The question is which strain along [010] under uniaxial stress brings the maximum zone-centre phonon frequency without LO shift of Al3GaP4 (Cm) to 430.54 cm⁻¹, within 0.40 cm⁻¹. Calculations with PBEsol in VASP 6.6.1 answer it. Runs are possible only at 0, +1.2, +2.4 and +3.6 %.

Run one is at 0 %. It gives 434.14 cm⁻¹. The first setting lay at the edge of the range. The resulting value was too high. The search could only continue in one direction. It continued with +2.4 %. The value there is 427.82 cm⁻¹. The linear estimate from the last two runs is about +1.4 %. The closest setting on offer is +1.2 %. The result is 430.60 cm⁻¹. This is close enough to 430.54 cm⁻¹. The search is complete.